The question addressed here is what biaxial strain in the (10-10) plane gives AlGa3SbAs3 (P3m1) a mean nearest-neighbour distance of 2.503 Å, to within 0.003 Å. Each step is a calculation with PBEsol, carried out in VASP. The available settings are limited to -2.4, -1.2, 0, +1.2 and +2.4 %.

The first run, at 0 %, gives 2.483 Å. It is known that stretching a crystal usually moves its atoms apart. As the value at this point was too low, +2.4 % was chosen next and returned 2.505 Å. As this is close enough to the target of 2.503 Å, no further runs were needed.